## Which of the crystals that contain zinc has the target band gap?

The aim is to find, among 13 crystals that contain zinc, one whose band gap is 2.810 eV to within 0.100 eV. Each candidate is calculated in turn with PBE, using CP2K 2026.2. All calculations start from structures relaxed with PBEsol. The mean atomic mass of each candidate is known beforehand and is shown below.

<table>
<tr><th>candidate</th><th>structure</th><th>mean atomic mass (u)</th></tr>
<tr><td>ZnCoTe2</td><td>P4/mmm</td><td>94.88</td></tr>
<tr><td>HfZn2SnO6</td><td>R3</td><td>52.40</td></tr>
<tr><td>Zn4Cd3Se3S4</td><td>R3m</td><td>68.85</td></tr>
<tr><td>ZnO</td><td>rock salt</td><td>40.69</td></tr>
<tr><td>Sc2Zn2CdPd</td><td>Amm2</td><td>73.25</td></tr>
<tr><td>Zn5Te4Se</td><td>I-4</td><td>91.63</td></tr>
<tr><td>ZnCoAsBr</td><td>R3m</td><td>69.78</td></tr>
<tr><td>Zn3Au3GeSn</td><td>Pm</td><td>122.30</td></tr>
<tr><td>Mn3ZnAl5Cu3</td><td>P4mm</td><td>46.31</td></tr>
<tr><td>Mg3Zn2HgO6</td><td>C2</td><td>41.69</td></tr>
<tr><td>Sc2Zn2AlGaO8</td><td>Pm</td><td>31.81</td></tr>
<tr><td>Mg4ZnCdAs4</td><td>Pm</td><td>57.47</td></tr>
<tr><td>Y6ZnInC2</td><td>P4/mmm</td><td>73.77</td></tr>
</table>

Among crystals that contain zinc, a higher mean atomic mass has mostly gone with a smaller band gap in earlier results. We use that to guide the choice.

The first candidate is Mn3ZnAl5Cu3, and its band gap comes out as 0.000 eV.

Too low a value calls for a lower mean atomic mass. The candidate Sc2Zn2AlGaO8, with 31.81 u, is calculated next and gives 2.812 eV.

This is the crystal we were looking for, so the search stops here.